The goal is a lattice parameter b of 5.2317 Å for Co4PdPt3 (Pmmm), within 0.0060 Å. We vary the pressure and calculate with PET-OMat-S in UPET 0.3.1. Calculations are available only at 0, 4, 8, 12 and 16 GPa.

We start at 0 GPa. This gives 5.3729 Å. Because pressure usually shortens the lattice parameters, a result that is too high points to 8 GPa. That setting gives 5.2614 Å. A straight line through the last two runs reaches the target at about 10.1 GPa. The nearest available setting is 12 GPa. It gives 5.2448 Å. The last two runs suggest, by a straight line, about 15.2 GPa. The closest setting we can use is 16 GPa. It yields 5.2299 Å. This is within the tolerance of the target, so the search stops.